Exercise: finding a target band gap among crystals of four elements

Which of 14 crystals of four elements has a band gap of 1.54 eV, to within 0.20 eV? The band gap is calculated for one candidate at a time, with HSE06 in VASP 6.6.1. Structural relaxation was done beforehand, with r2SCAN.

For every candidate, the mean atomic mass is already known and is given in the following table.

```
candidate,structure,mean atomic mass (u)
Rb6SbPTe8,Amm2,105
Ga2B2Sb3As,Pm,75
Y2Sc5GaN8,C222,37
NaLaZr2O6,P4/mmm,44
Hg4PbTe4Se,R3m,160
AlIn3Sb3N,R3m,94
HfBeAg2S4,I-42m,66
Sc4ZnAs4S,R3m,58
MgZn2TeSe2,P3m1,73
HfZnCu2Se4,I-42m,86
TiGe2SnO6,Fm-3m,41
LuYSc2O6,R32,45
BaSrHf2O6,Fm-3m,68
NaLi2LaBi2,P-3m1,99
```

Earlier results for crystals of four elements show that those with a higher mean atomic mass mostly have a smaller band gap, and we use this to guide the choice.

The first candidate is AlIn3Sb3N, whose band gap comes out at 0.00 eV. This is too low, so the next candidate should have a lower mean atomic mass: HfBeAg2S4, with 66 u. It gives 2.90 eV. A linear estimate from the last two results suggests a mean atomic mass of about 79 u. Among those left, Ga2B2Sb3As is nearest, with 75 u. Its result is 0.00 eV. The last two results, joined by a straight line, point to a mean atomic mass near 70 u. We therefore try BaSrHf2O6 (68 u), the nearest remaining candidate, and obtain 5.22 eV. To bring the value down, we pick a crystal with a higher mean atomic mass: MgZn2TeSe2, at 73 u. This gives 1.46 eV. That matches the target of 1.54 eV within the tolerance, and the search is complete after five runs.